To determine the share of Ga replaced by La at which GaAgO2 (R-3m) attains a band gap of 3.0 eV, within 0.2 eV, a series of mBJ calculations was carried out in VASP. The crystal structures used in these calculations had previously been relaxed with HSE06. Only the settings 0, 33.3, 66.7 and 100 % can be examined, as the runs are restricted to these values.

The first calculation, at 0 %, gives 1.7 eV. With the first run placed at one end of the range of settings and its result too low, the remaining candidates all lay on one side, and the following run, at 33.3 %, gave 1.9 eV. The last step went in the right direction but not far enough, so the next calculation is made further on, at 66.7 %. It gives 2.7 eV. Since the change was in the right direction but too small, a run at 100 % follows, which gives 3.5 eV. The search ended without a suitable setting. The target of 3.0 eV lies between the results for the neighbouring settings 66.7 % and 100 %, but neither comes within the tolerance. The closer of the two is 66.7 %, with 2.7 eV, and a straight line between the two results reaches the target at about 79 %.